Pressure needed for a given band gap in AlB3PN3 (Pmm2)

Target: a band gap of 1.80 eV ± 0.03 eV for AlB3PN3 (Pmm2). Setting varied: pressure. Method: G0W0@PBEsol, run in VASP 6.6.1. Structures had been relaxed with PBE+D3(BJ) before these calculations. The accessible settings are limited to 0, 1.5, 3 and 4.5 GPa.

Starting at 0 GPa, the result is 2.35 eV. Since the first run sat at one end of the range and came out too high, only the settings on the opposite side are left. 3 GPa is next and gives 1.96 eV. The last two runs give a linear estimate of about 4.2 GPa. At 4.5 GPa, the nearest available setting, the result is 1.80 eV. The result is close enough to 1.80 eV, and the search is complete after three runs.

Every run made so far is collected below, earliest first.

| pressure (GPa) | band gap (eV) |
|---|---|
| 0 | 2.35 |
| 3 | 1.96 |
| 4.5 | 1.80 |